Setting the mean nearest-neighbour distance of InP (zinc blende) through the biaxial strain in the (001) plane

For InP (zinc blende), a mean nearest-neighbour distance of 2.5583 Å is wanted, within 0.0010 Å. The biaxial strain in the (001) plane that gives it is found from PET-OMat-S+D3(BJ) calculations in UPET. Available settings: -2, -1, 0, +1 and +2 %. No other settings can be run.

The starting point is 0 %. There, 2.5512 Å is found.

The present value is too low. The side to search is set by a known relation: stretching a crystal usually moves its atoms apart. Accordingly +1 % is used. It yields 2.5583 Å.

This lies within the tolerance of the target. The search is finished after two runs.